## Matching a wanted mean nearest-neighbour distance among crystals that contain phosphorus

Which of 9 crystals that contain phosphorus has a mean nearest-neighbour distance of 2.579 Å, within 0.030 Å? We calculate the mean nearest-neighbour distance for one candidate at a time, with MACE-MPA-0 in MACE.

The mean atomic mass of every candidate is already known. The table lists it.

\begin{tabular}{lr}
\hline
candidate & mean atomic mass (u) \\
\hline
Al5SbAs2P2 (I-4m2) & 46.85 \\
La2NiP2Se (P-6m2) & 79.57 \\
Ga2PN (Ima2) & 46.11 \\
AlBPN (Pmc2\_1) & 20.69 \\
PbPN3 (Amm2) & 56.04 \\
In5As4P (Imm2) & 90.48 \\
B3AsP2 (P3m1) & 28.22 \\
Al2In2AsP3 (Cmm2) & 56.43 \\
ZrHfIrP (Pm) & 123.23 \\
\hline
\end{tabular}

Earlier results give a useful hint, at least for crystals that contain phosphorus. The mean atomic masses and mean nearest-neighbour distances mostly move together. So a candidate with a higher mean atomic mass likely has a larger mean nearest-neighbour distance. The first candidate is In5As4P. Its mean nearest-neighbour distance comes out at 2.640 Å. That is too high. So the next crystal should have a lower mean atomic mass. We pick La2NiP2Se, with 79.57 u. It gives 2.562 Å. That is close enough to 2.579 Å. The search among the crystals ends here.